## Reaching a target elastic constant C11 in NaI (rock salt) by adjusting the pressure

This section asks what pressure brings the elastic constant C11 of NaI (rock salt) to 34 GPa. A tolerance of 1 GPa applies, and the calculations use PET-OMAD-S in UPET. No settings other than 0, 0.5, 1, 1.5 and 2 GPa can be run.

At 0.5 GPa, the first calculation gives 40 GPa. The value so far exceeds the target. To find the direction, a second run is made at 1.5 GPa, which gives 51 GPa. A straight line through the last two runs reaches the target at about -0.05 GPa. The nearest available setting is 0 GPa, which gives 34 GPa. This result is within the tolerance. No further run is needed.